Finding the pressure that gives CuSbF4 (Cmmm) the wanted lattice parameter c

The question here is what pressure brings the lattice parameter c of CuSbF4 (Cmmm) to 3.6631 Å, to within 0.0070 Å. Calculations with LDA in CP2K answer it. The settings we could run are 0, 3, 6 and 12 GPa. Nothing in between was computed.

Run 1 at 0 GPa comes out at 3.6094 Å. The value from the first run is too low, and that run used the end setting of the range. So the only settings worth trying are on the opposite side. With 6 GPa the result is 3.7094 Å.

The last two runs, joined by a straight line, hit the target at roughly 3.2 GPa. 3 GPa is the nearest setting I can use, and it gives 3.6582 Å. That meets the target of 3.6631 Å within the tolerance. The search is finished.

The table below lists every run so far, oldest first.

```
pressure (GPa)	c (Å)
0	3.6094
6	3.7094
3	3.6582
```